Crystals of space group Pm-3n with a desired density

Which of 13 crystals of space group Pm-3n has a density of 9.20 g/cm³, within 0.20 g/cm³? We calculate the density one candidate at a time with PBEsol in the unnamed plane-wave code. Already known for all candidates is the mean atomic mass, shown below.

```
candidate,mean atomic mass (u)
Nb3Ga,87.11
Cr3Rh,64.72
Fe3Si,48.91
Mn3Si,48.22
Tl3Au,202.53
Nb3Sb,100.12
AlRu3,82.55
Ti3Pt,84.67
OsRe3,187.22
Zr3Au,117.66
V3Ir,86.26
Ga3Au,101.53
In3Au,135.36
```

The choice is guided by earlier results for crystals of space group Pm-3n: those with a higher mean atomic mass mostly have a higher density.

1. We start with In3Au, whose density comes out as 9.79 g/cm³.
2. Too high. A lower mean atomic mass is needed, so Zr3Au (mean atomic mass 117.66 u) is calculated, giving 9.66 g/cm³.
3. The linear estimate is a mean atomic mass of about 55.03 u. Fe3Si, whose mean atomic mass is 48.91 u, comes nearest and gives 7.41 g/cm³.
4. A linear estimate places the target near a mean atomic mass of 103.60 u. The closest remaining candidate, Ga3Au at 101.53 u, yields 9.59 g/cm³.
5. From a straight line through the last two points, the target lies at a mean atomic mass near 92.12 u. We calculate Nb3Ga (87.11 u) and obtain 8.61 g/cm³.
6. Linear estimation suggests a mean atomic mass of about 95.79 u. Among those left, Nb3Sb (100.12 u) is closest, with a result of 9.26 g/cm³.

Nb3Sb meets the target with 9.26 g/cm³, after six runs.